## A screen of point defects in crystals that contain cobalt for a chosen substitution energy

Among 11 point defects in crystals that contain cobalt, we look for a substitution energy of −0.376 eV, allowing a tolerance of 0.030 eV. The substitution energy is computed with SevenNet-l3i5 in SevenNet, one candidate at a time.

The table below lists the change in volume per atom of the candidates, as obtained in earlier calculations.

| candidate | crystal structure | defect | change in volume (%) |
|---|---|---|---|
| NbCo3 | P6_3/mmc | Ti-doped, cell of 24 atoms | −0.6 |
| TaCo6W | P4/mmm | Fe-doped, cell of 32 atoms | −0.8 |
| CoNi3Si2 | Pmc2_1 | Ge-doped, cell of 24 atoms | 1.2 |
| Co4Si3Ge | R3 | Ni-doped, cell of 32 atoms | 0.3 |
| FeCo2Ge | Heusler | Si-doped, cell of 32 atoms | −0.7 |
| TiCo2 | cubic Laves | Pd-doped, cell of 24 atoms | 2.3 |
| Co2Ni3Si10 | Immm | Fe-doped, cell of 30 atoms | −0.6 |
| Al6CoNi | P-6m2 | Fe-doped, cell of 32 atoms | −0.6 |
| Co3Mo | P6_3/mmc | W-doped, cell of 24 atoms | 0.2 |
| CoCu2SnS4 | I-42m | Fe-doped, cell of 32 atoms | 0.4 |
| Hf4Co7Ge6 | Im-3m | Ni-doped, cell of 34 atoms | 0.0 |

The choice of the next candidate follows a tendency seen in earlier results for point defects in crystals that contain cobalt, where a larger change in volume per atom mostly goes with a higher substitution energy.

For Ni-doped Hf4Co7Ge6, the first candidate, the substitution energy comes out as −0.170 eV.

With the result above the target, we continue with Ti-doped NbCo3, whose change in volume per atom is smaller at −0.6 %. It gives −0.396 eV.

With this result, the crystal sought has been found, after two runs in total.